## Which of the crystals of space group P-42m that contain nitrogen has the wanted maximum zone-centre phonon frequency without LO shift?

Our goal is a maximum zone-centre phonon frequency without LO shift of 642.5 cm⁻¹, within 9.0 cm⁻¹, among 12 crystals of space group P-42m that contain nitrogen. We compute the maximum zone-centre phonon frequency without LO shift of one candidate after another with PBEsol in VASP 6.6.1. We already know the bulk modulus of each candidate from previous calculations. The values are as follows.

| candidate | bulk modulus (GPa) |
|---|---|
| ScAl2GaN4 | 180 |
| YAl2InN4 | 156 |
| ScAl2InN4 | 168 |
| ScGaB2N4 | 235 |
| AlGaIn2N4 | 162 |
| Y2ScAlN4 | 138 |
| ScAlB2N4 | 236 |
| YAl2GaN4 | 165 |
| AlGaB2N4 | 267 |
| Al4SbAsN2 | 101 |
| YGa2InN4 | 147 |
| Al2GaInN4 | 179 |

For crystals of space group P-42m that contain nitrogen, earlier results link a higher bulk modulus to a higher maximum zone-centre phonon frequency without LO shift in most cases. We let this steer the search.

The first candidate is ScAl2GaN4. It gives 699.1 cm⁻¹. We need a lower value, so we choose YAl2InN4, with a lower bulk modulus of 156 GPa. Its result is 657.0 cm⁻¹. A linear estimate from the last two results points to a bulk modulus of about 148 GPa. We take YGa2InN4, at 147 GPa the closest remaining candidate, and obtain 640.9 cm⁻¹. With this crystal the search is complete after three runs, since it is the one we are looking for.